Target: a formation energy of -1.2577 eV/atom, within 0.0400 eV/atom. Candidates: 13 crystals that contain titanium. Method: r2SCAN in the unnamed code, one crystal per run. Previous calculations provide the mean nearest-neighbour distance for every candidate:

```
candidate          mean nearest-neighbour distance (Å)
TiTe (WC type)                                  2.7933
ZrTiC2 (P4/mmm)                                 2.2638
TiWGe2 (P4mm)                                   2.6722
TiAlWMo (F-43m)                                 2.7227
HfTiSbP (P-6m2)                                 2.6001
Hf2TiMoN2 (Amm2)                                2.0959
Ti2Al5Ru (P4/mmm)                               2.7171
Zr2TiC3 (P-3m1)                                 2.2821
Ti5Ta (P-62m)                                   2.8921
TiTa2Nb2N5 (R3m)                                2.1695
HfTi3CN3 (Pm-3m)                                2.1715
Ti2Al (P6_3/mmc)                                2.6691
TiTaN2 (Cm)                                     1.9855
```

In earlier results for crystals that contain titanium, candidates with a larger mean nearest-neighbour distance mostly showed a higher formation energy. That trend guides the selection here. Starting with Ti2Al5Ru, we obtain -0.3861 eV/atom. To bring the value down toward the target, we try a smaller mean nearest-neighbour distance. TiTa2Nb2N5, at 2.1695 Å, gives -1.2305 eV/atom. This is close enough to the target, and the search among the candidates ends here after two runs.